## The share of Te replaced by P at which GaCuTe2 (R3m) reaches a given lattice parameter a

Let us ask at what share of Te replaced by P the lattice parameter a of GaCuTe2 (R3m) equals 4.3225 Å, allowing a tolerance of 0.0100 Å. The answer comes from calculations with PET-OMat-S, made in UPET. Calculations are available only at the following settings: 0, 7.14, 12.5 and 25 %.

We begin at 12.5 % and obtain 4.2308 Å. The result falls short of the target. One run cannot show the direction, so we try 0 % as well and obtain 4.3289 Å. The result meets the target of 4.3225 Å within the tolerance, which ends the search after two runs.